## Finding the pressure at which Ni6Ge2P (P-62m) reaches the wanted lattice parameter a

At which pressure does the lattice parameter a of Ni6Ge2P (P-62m) come to 6.0581 Å, within 0.0020 Å? We answer this with PBEsol calculations in VASP 6.6.1. At present, runs can be done only at 0, 2, 4 and 6 GPa.

We start at 0 GPa and obtain 6.0996 Å. The value so far is too high. Since pressure usually shortens the lattice parameters, the next run used 2 GPa, which gave 6.0850 Å. By a straight line through the last two points, the target lies near 5.7 GPa. At 6 GPa, the closest available, the result is 6.0589 Å. This is close enough to the target, and the search ends after three runs.

All runs described above, in the order made:

```
pressure (GPa)   a (Å)
0               6.0996
2               6.0850
6               6.0589
```